### Exercise: finding a wanted minimum direct gap among films with (11-20) faces that contain selenium

Problem: which of 10 films with (11-20) faces that contain selenium has a minimum direct gap of 1.982 eV, within 0.070 eV? We calculate the minimum direct gap one candidate at a time, with PBEsol in the unnamed code.

We already know the mean nearest-neighbour distance for every candidate from earlier calculations. They are collected in the following table.

| candidate | crystal structure | film | mean nearest-neighbour distance (Å) |
|---|---|---|---|
| CuGeAsSe(11-20) | R3m | 7.9 Å | 2.3685 |
| CdHg4Te4Se(11-20) | R3m | 6.8 Å | 2.7237 |
| ZnHgSeS(11-20) | R3m | 4.1 Å | 2.3377 |
| Zn4Se3S(11-20) | R3m | 5.9 Å | 2.3471 |
| BeCdHgSe3(11-20) | P3m1 | 4.1 Å | 2.3615 |
| InCuSe2(11-20) | R3m | 8.2 Å | 2.4163 |
| Zn2BeTeSe2(11-20) | P3m1 | 6.0 Å | 2.3150 |
| Mg2Zn2SeS3(11-20) | P3m1 | 5.9 Å | 2.3287 |
| Zn4SeS3(11-20) | P3m1 | 9.6 Å | 2.2927 |
| Ge3TeSeS(11-20) | P3m1 | 9.9 Å | 2.5097 |

For films with (11-20) faces that contain selenium, earlier results link the mean nearest-neighbour distance to the minimum direct gap. A larger mean nearest-neighbour distance mostly comes with a smaller minimum direct gap. The search follows this trend. A first calculation for Zn4SeS3(11-20) yields a minimum direct gap of 2.339 eV. The last result lies above the target. We pick Zn4Se3S(11-20), since its mean nearest-neighbour distance of 2.3471 Å is larger. Its result is 2.077 eV. We draw a straight line through the last two results. It reaches the target near a mean nearest-neighbour distance of 2.3668 Å. The closest candidate left is CuGeAsSe(11-20) (2.3685 Å), which gives 0.472 eV. This is too low. So we choose a crystal with a smaller mean nearest-neighbour distance: BeCdHgSe3(11-20), with 2.3615 Å. It gives 2.010 eV. This is within the tolerance. So this crystal is the one we were looking for.